For BP (zinc blende), the question was at which share of P replaced by As its volume per atom would equal 12.116 Å³, to within 0.100 Å³. Runs with MACE-MPA-0 in MACE were made to answer it. Only the settings 0, 25, 50, 75 and 100 % were available for the runs.

The search began at 75 %, which gave 13.292 Å³.

The value was too high. Since one run alone did not show which way to go, a second run followed at 50 %, giving 12.716 Å³.

A linear estimate from the last two runs put the target at about 24 %, so the next run was made at the nearest available setting, 25 %. It gave 12.151 Å³.

That value was close enough to 12.116 Å³, and no further runs were made. In total the search took three runs.